At which biaxial strain in its plane does the mean nearest-neighbour distance of C (single layer) reach 1.4340 Å, to within 0.0020 Å? Calculations with PBEsol in GPAW 26.7.0 are used to find out. Runs are possible at -1, 0, +1 and +2 % and at no other settings.

At 0 %, the starting point, the result is 1.4193 Å. The current value is too low. It is known that stretching a crystal usually moves its atoms apart, so the appropriate next step is +2 %, for which the value is 1.4477 Å. Drawing a straight line through the last two results, we expect the target at about +1.0 %. The nearest setting we can use is +1 %. It gives 1.4335 Å. This is within the tolerance of the target, and the search is complete.